The target is a strain normal to the plane of 1.29 % for NaNb4O5F (P4/mmm), within 0.10 %. The setting to vary is biaxial strain in the (001) plane. Each run uses PET-OMAD-S in UPET. The settings at which a calculation may be performed are restricted to -2, -1, +1 and +2 %.

The search begins at +2 %. There the value is -1.27 %.

So far the result was too low. It is known that a crystal that is stretched in a plane usually gets thinner across it. That pointed to +1 % as the next setting. The run gave -0.66 %.

A linear estimate from the last two runs points to about -2.2 %. The run at -2 % is the nearest possible. Its value is 1.30 %.

The target is met within the tolerance. That ends the search after three runs.